Among 12 films that contain tellurium, we want the one whose ionisation energy lies within 0.070 eV of 4.942 eV. We calculate the ionisation energy for one candidate at a time with PBE, using VASP. For each candidate we already have the mean nearest-neighbour distance from previous calculations, as listed here:

```
candidate,crystal structure,film,mean nearest-neighbour distance (Å)
BeTe(11-20),wurtzite,4.0 Å,2.36
Si2TeC2O7(010),–,"8 Å, Te at the surface",1.49
CdHgTeSe(11-20),R3m,4.6 Å,2.67
MgZn4Te5(11-20),R3m,4.4 Å,2.61
RbCuTe(100),P4/nmm,11.8 Å,2.88
GeBi2Te2S2(10-11),R-3m,10.6 Å,2.71
KScTeS(11-20),R3m,8.1 Å,2.72
RbKLa2Te4(010),C2/m,7.1 Å,3.24
CdHg4Te5(100),I-4m2,4.7 Å,2.79
MgZnCd2Te4(010),Cm,4.6 Å,2.69
Mg2CdHgTe4(010),Cm,9.3 Å,2.79
Mg4Te3Se(010),Cm,11.3 Å,2.67
```

In earlier results for films that contain tellurium, candidates with a larger mean nearest-neighbour distance mostly showed a lower ionisation energy. That trend guides the selection here.

Starting with MgZnCd2Te4(010), we obtain 5.543 eV. Since the value is too high, the next choice is RbCuTe(100), whose mean nearest-neighbour distance of 2.88 Å is larger. It yields 2.825 eV. A straight line through the last two results suggests a mean nearest-neighbour distance near 2.73 Å. KScTeS(11-20), at 2.72 Å, is the nearest remaining candidate and yields 4.433 eV. Since the value is too low, the next choice is GeBi2Te2S2(10-11), whose mean nearest-neighbour distance of 2.71 Å is smaller. It yields 4.668 eV. After four runs, the search stops here without a match. To meet the target of 4.942 eV, the mean nearest-neighbour distance would need to lie between 2.69 Å and 2.71 Å, and no untried candidate has a value in that window. The nearest we came was GeBi2Te2S2(10-11), with 4.668 eV.